At which pressure does the density of AlCuO2 (R-3m) reach 5.12 g/cm³, within 0.01 g/cm³? Calculations with PET-OMAD-S in UPET 0.3.1 are used to find out. Results can be obtained at 0, 2, 4, 6 and 8 GPa, but not at intermediate settings.

At 6 GPa, the starting point, the result is 5.30 g/cm³. The value so far is too high. Since pressure raises the density, the next setting is 2 GPa. It gives 5.19 g/cm³.

A linear estimate from the last two results puts the target near -0.5 GPa. The closest setting available, 0 GPa, gives 5.13 g/cm³. This is within the tolerance, and the search ends.